For SiGe7C8 (P3m1), we ask which biaxial strain in the (0001) plane gives an in-plane stress of 2.8 GPa, with a tolerance of 0.5 GPa, and answer it with rev-vdW-DF2 runs in Quantum ESPRESSO 7.5. Runs can be performed at -1.6, -0.8, +0.8 and +1.6 %, but not at any intermediate setting.

The first calculation, at +1.6 %, yields 4.9 GPa. Given that more stretching needs more tensile stress, we step from a result that is too high to +0.8 %. There we find 2.5 GPa.

This matches the target of 2.8 GPa within the tolerance, so the search ends. To hit 2.8 GPa exactly, interpolation suggests a setting of about +0.900 %.